The question for Ga4In4Se7S (P3m1) is at which pressure its lattice parameter a reaches 3.8242 Å, within 0.0080 Å. We answer it with PBE+D3(BJ) calculations in GPAW. Keep in mind that the calculations can only be done at 0, 2, 4 and 8 GPa.

We start at 0 GPa and get 3.8771 Å. So far the result is too high. We know that pressure usually shortens the lattice parameters, so that points to 4 GPa as the next setting. It gives 3.7838 Å. A linear estimate from the last two points puts the target near 2.3 GPa, so we run the closest setting, 2 GPa, and get 3.8274 Å. Close enough to the target of 3.8242 Å, so we are done after three runs.